### Searching crystals of space group P2/c for a target minimum direct gap

I look for a minimum direct gap of 4.447 eV, within 0.060 eV, among 9 crystals of space group P2/c. Each candidate is calculated separately with r2SCAN+D3(BJ) in VASP 6.6.1.

I start from the formation energies calculated earlier for each candidate.

| candidate | formation energy (eV/atom) |
|---|---|
| Zn2SO4 | -1.33 |
| ZrBr4 | -1.82 |
| ZrI4 | -1.36 |
| H8SeC13 | 0.01 |
| Hg2SO4 | -1.10 |
| Cu2SO4 | -0.91 |
| H8C13O | -0.09 |
| HfCl4 | -2.16 |
| Cd2SO4 | -1.34 |

Earlier results for crystals of space group P2/c show that those with a higher formation energy mostly have a smaller minimum direct gap. I use this to choose candidates. The first calculation, for Zn2SO4, gives 3.724 eV. Too low a result was obtained, and the next candidate, ZrBr4, was picked for its lower formation energy of -1.82 eV/atom. Its result is 3.179 eV. Against expectation, ZrBr4 ends up further from the target. Other things besides the formation energy matter. I carry on. As the result is below the target, the next candidate should have a lower formation energy. HfCl4, at -2.16 eV/atom, comes out at 4.427 eV. This crystal meets the target. Done after three runs.